### Screening crystals of space group P-3m1 for a target transverse speed of sound

The aim is to find, among 11 crystals of space group P-3m1, one with a transverse speed of sound of 3.347 km/s within 0.070 km/s. Candidates are calculated one by one using PET-OMat-S in UPET.

For all candidates, the mean atomic mass is available in advance:

| candidate | mean atomic mass (u) |
|---|---|
| FeNiTe2 | 92.4 |
| ZrW2N3 | 83.5 |
| CaLi2Ag3 | 62.9 |
| AlCu2Ag | 65.5 |
| CrAgTe2 | 103.8 |
| Ba2MgS3 | 65.9 |
| Ba2SrSi6 | 59.0 |
| HfRu2N3 | 70.4 |
| RuMoN2 | 56.3 |
| Sm2TeS2 | 98.5 |
| Zr3HfAl4N8 | 42.0 |

The search draws on a trend seen in earlier results for crystals of space group P-3m1, where a higher mean atomic mass mostly comes with a lower transverse speed of sound.

1. The calculation for Zr3HfAl4N8, the first candidate, yields a transverse speed of sound of 4.771 km/s.
2. As the value exceeds the target, a crystal with a higher mean atomic mass is chosen next. This is HfRu2N3, at 70.4 u, and the result is 3.579 km/s.
3. Too high. The next choice is ZrW2N3, whose mean atomic mass of 83.5 u is higher, and it yields 2.517 km/s.

After three runs, the workflow stops without finding a suitable crystal. The rule that guided the search, taken together with the values obtained, places the required mean atomic mass between 70.4 u and 83.5 u. No untried candidate lies within that interval. The nearest value came from HfRu2N3, with 3.579 km/s.